The question is at which biaxial strain in the (001) plane the band gap of SiO2 (C222_1) comes to 7.384 eV to within 0.007 eV. It is answered by calculations with HSE06@PBE in GPAW. The structures used here come from an earlier relaxation carried out with PBEsol. Calculations can be carried out at the following settings only: -2, -1, 0, +1 and +2 %.

An initial run at 0 % returns 7.413 eV. With the result above the target and only one point available, a probe at −1 % follows and yields 7.436 eV. A straight line through the last two runs reaches the target at about +1.3 %. The nearest available setting is +1 %, which gives 7.380 eV. This meets the target of 7.384 eV within the tolerance, and the search stops here.

The table below records every run in the sequence in which it was made.

```
strain (%)  band gap (eV)
0                   7.413
−1                  7.436
1                   7.380
```